## GaSn (Imm2): the biaxial strain in the (001) plane needed for a wanted mean nearest-neighbour distance

At which biaxial strain in the (001) plane does the mean nearest-neighbour distance of GaSn (Imm2) reach 2.856 Å, within 0.003 Å? I answer this with PBE calculations in the unnamed code. Available settings: -1, 0, +1 and +2 %. Calculations at other settings are not possible.

The first run, at −1 %, gives 2.826 Å. The value so far is too low. Since stretching a crystal usually moves its atoms apart, I moved to 0 %, which gives 2.841 Å. Fitting a straight line to the last two runs, I expect the target near +1.0 %. The run at +1 %, the nearest option, gives 2.855 Å. That is within the tolerance, so the search ends here.